Using VASP with PBEsol, we search for the biaxial strain in the (0001) plane at which the electronic permittivity of SiC (wurtzite) comes to 7.121 within 0.007. We can run calculations at -2, -1, 0, +1 and +2 %, and at no other settings.

At -2 %, the starting point, the result is 7.103. With the first run already at an end of the range and its value too low, there was just one direction left to go. Moving that way to 0 % gave 7.156. A linear estimate through the two most recent results points to about -1.3 %. At -1 %, the nearest setting available, we get 7.125. Since this lies within the tolerance, no further runs are needed.